Calculations with PET-OMAD-S in UPET serve to locate the share of I replaced by F at which RbI (rock salt) reaches a bulk modulus of 15.72 GPa, within 0.90 GPa. The available settings were limited to 0, 25, 75 and 100 %.

The first run, at 25 %, gives 12.14 GPa.

The result lies below the target. To find out which way to move, the next run is made at 0 %, which gives 11.00 GPa.

That step was in the wrong direction. On the other side, at 75 %, the result is 15.71 GPa.

Here the target of 15.72 GPa is met within the tolerance, after three runs in total.

For reference, each run described above appears in the following table, in order of execution.

| share replaced (%) | bulk modulus (GPa) |
|---|---|
| 25 | 12.14 |
| 0 | 11.00 |
| 75 | 15.71 |